In this section I look for the biaxial strain in the (001) plane that brings the volume per atom of Zr2HfAl3Ni3 (Amm2) to 16.680 Å³, within 0.040 Å³, with calculations done in MACE 0.3.16 at the MACE-MPA-0 level. Only the settings 0, +1.5, +3 and +4.5 % were available for the runs.

At 0 %, the first calculation gives 15.902 Å³. Physics gives a clear hint here: stretching a crystal usually gives it more volume. With the value too low, the next setting to try was +1.5 %, and it produced 16.153 Å³. Drawing a straight line through the last two results, the target would be reached at about +4.6 %. The closest setting available is +4.5 %, and it gives 16.653 Å³. That is within the tolerance, so this run concluded the search.